A target band gap among films that contain zinc

The goal is to find, among 10 films that contain zinc, a crystal with a band gap of 2.068 eV. A deviation of 0.100 eV is accepted. The band gap of each candidate is computed separately with PBEsol in VASP 6.6.1.

Earlier calculations provide one mean nearest-neighbour distance per candidate. The table lists these values.

| candidate | crystal structure | film | mean nearest-neighbour distance (Å) |
|---|---|---|---|
| Mg3Zn2CdTe6(10-10) | P31m | 13.4 Å | 2.6682 |
| Zn2HgTe3(11-20) | P3m1 | 4.4 Å | 2.5949 |
| ZnAl2(10-10) | CdI2 type | 12.1 Å | 2.7039 |
| Zn2BeSeS2(11-20) | P3m1 | 5.6 Å | 2.1913 |
| Zr3TaZnPt(100) | – | 11 Å, Ta at the surface | 2.7321 |
| ZnNi(110) | P4/mmm | 7.5 Å | 2.4472 |
| TiZnPd2(110) | P4/mmm | 4.6 Å | 2.5638 |
| MgZnCd2S4(010) | Cm | 8.0 Å | 2.3641 |
| MgZnSeS(11-20) | P3m1 | 8.0 Å | 2.3650 |
| MgZn2CdS4(11-20) | R3m | 7.8 Å | 2.3168 |

The choice of candidates follows a trend seen in earlier results for films that contain zinc. In these, a larger mean nearest-neighbour distance usually comes with a smaller band gap.

1. The first candidate is Zn2HgTe3(11-20). Its band gap comes out as 1.851 eV.
2. Too low, so we move to a smaller mean nearest-neighbour distance. The candidate is TiZnPd2(110), at 2.5638 Å. The calculation yields 0.000 eV.
3. For TiZnPd2(110), the result went the wrong way. The mean nearest-neighbour distance alone does not determine the outcome. To bring the value up, we move to a smaller mean nearest-neighbour distance and take Zn2BeSeS2(11-20), at 2.1913 Å. The calculation gives 2.072 eV.

This crystal fulfils the target of 2.068 eV. The search is complete.